# Setting the uniaxial stress of TiMoN (I4_1md) by varying the strain along [100] under uniaxial stress

Sought: the strain along [100] under uniaxial stress that brings the uniaxial stress of TiMoN (I4_1md) to -5.313 GPa, within 0.600 GPa. Each run uses PBE in CP2K. Only the settings -2.4, -1.2, +1.2 and +2.4 % are available for calculation, and no values in between can be run.

The search begins at +1.2 %, with a result of 3.648 GPa. It is known that more stretching needs more tensile stress. Because the current value is too high, the next run used -1.2 % and obtained -2.565 GPa. By a straight line through the last two runs, the target lies at about -2.3 %. Taking the nearest setting, -2.4 %, the result is -5.718 GPa. This is within the tolerance. The search is complete after three runs.